**Search among crystals of space group Amm2 for a given formation energy**

Goal: find one of 10 crystals of space group Amm2 with a formation energy of −0.36 eV/atom, within 0.09 eV/atom. Candidates are calculated one by one with PBE in CP2K.

Earlier calculations give the mean nearest-neighbour distance of every candidate. The values are listed below.

```
candidate     mean nearest-neighbour distance (Å)
ZrZn2Cu4GeS8                               2.3261
Au4SiPbP4                                  2.3776
Na3TaNb2O9                                 2.0419
SrSn2PbO6                                  2.1979
Al4SbP3                                    2.4247
Ni4Pt2Si3                                  2.3387
CaVSeO2                                    2.1267
BaCaTi2O6                                  2.0266
Ta2Si3Ge                                   2.7062
Hf3VCN3                                    2.2071
```

Among crystals of space group Amm2, a larger mean nearest-neighbour distance mostly goes with a higher formation energy. Earlier results show this, and the search uses it.

The first candidate is BaCaTi2O6. Its formation energy comes out as −3.10 eV/atom. This is too low. So a crystal with a larger mean nearest-neighbour distance is next: Ta2Si3Ge, with 2.7062 Å. It gives −0.34 eV/atom. This is the one that was looked for. The search stops after two runs.